Which pressure gives ZrHf2Se4S2 (Cm) a lattice parameter b of 3.6887 Å? A result within 0.0060 Å counts as a hit. Runs are made with PET-MAD-S 1.6+D3(BJ) in UPET. Only a fixed set of settings is available. These are 0, 2, 4 and 8 GPa.

At 0 GPa, the first run gives 3.7240 Å.

Our value is too high. It is known that pressure usually shortens the lattice parameters. This points to 2 GPa as the next setting. With 2 GPa, the value is 3.6879 Å.

The value lies within the tolerance. We stop after two runs.

To hit exactly 3.6887 Å, the setting would be about 1.96 GPa. This follows from interpolation between the runs.